At which biaxial strain in the (010) plane does the band gap of MgCdF4 (Cmmm) reach 4.312 eV, within 0.030 eV? We answer this with LDA calculations in SIESTA. We pick the answer from -3, -1.5, 0, +1.5 and +3 %, because those are the only settings we can run.

At 0 %, the first calculation yields 4.017 eV.
Since the value is too low and one point gives no direction, we add a run at +1.5 %, which yields 3.889 eV.
Fitting a straight line to the last two runs puts the target near -3.5 %. We take -3 %, the closest setting, which yields 4.297 eV.
The result falls within the tolerance, and we stop after three runs.